This search covers 11 crystals of space group R3m. The target is a volume per atom of 25.501 Å³, within 0.600 Å³, calculated with LDA in SIESTA for one candidate at a time. Each candidate's mean atomic mass is known beforehand and given in the table.

```
candidate     mean atomic mass (u)
ZnInPTe                      84.69
InBPN                        42.65
BiSb7Te12                   129.62
InB4Sb5                      76.69
AlIn4As3P2                   77.30
Zn5TeSe2S2                   67.66
GaIn3As4                     89.23
Al5Sb2As2P                   55.92
GePbBiAs                    140.93
PbBi2Te2S2                  134.93
Co2Ni2RuSi10                 41.14
```

Previous calculations on crystals of space group R3m show a tendency for the volume per atom to be larger when the mean atomic mass is higher, and this informs the selection.

1. The calculation for InBPN, the first candidate, gives a volume per atom of 13.585 Å³.
2. Since the result is too low, BiSb7Te12 is chosen next for its higher mean atomic mass of 129.62 u. The result is 31.164 Å³.
3. The value lies above the target. The next candidate has a lower mean atomic mass: GaIn3As4, at 89.23 u, which gives 26.563 Å³.
4. Drawing a straight line through the two latest results gives a mean atomic mass of about 79.91 u. AlIn4As3P2, with 77.30 u, is closest among those left and yields 25.529 Å³.

This lies within the tolerance of the target, and the crystal is the one looked for. The search ends after four runs.